## A target formation energy among crystals of three elements

Task: pick out, from 9 crystals of three elements, one with a formation energy of −0.520 eV/atom (within 0.090 eV/atom). The formation energy comes from PBEsol runs in SIESTA, one crystal per run.

The table shows the volume per atom for every candidate, taken from earlier calculations.

| candidate | volume per atom (Å³) |
|---|---|
| VGaO4 (Cmmm) | 9.95 |
| MgZnO2 (P3m1) | 11.92 |
| VOF (Pnma) | 9.69 |
| Zr4CoAg (I422) | 19.08 |
| Al2CuRu3 (P4/mmm) | 13.04 |
| CsVCl3 (P6_3/mmc) | 25.47 |
| ZnFeTe2 (P-3m1) | 19.34 |
| Zn4Se3S (P-43m) | 22.17 |
| Mg3Cd3Sb4 (P-42m) | 29.86 |

Earlier results for crystals of three elements show a pattern. Those with a larger volume per atom mostly have a higher formation energy. This guides our choice. We begin with Zr4CoAg. It gives −0.081 eV/atom. Too high. The next candidate should have a smaller volume per atom. We take Al2CuRu3 (13.04 Å³), which gives −0.249 eV/atom. A smaller volume per atom should bring the value down. So we try MgZnO2, at 11.92 Å³. The result is −2.139 eV/atom. The search ends here without a match. The results so far and the rule behind the search suggest that the wanted crystal should have a volume per atom between 11.92 Å³ and 13.04 Å³. None of the untried candidates falls in that range. The closest result was that of Al2CuRu3, at −0.249 eV/atom.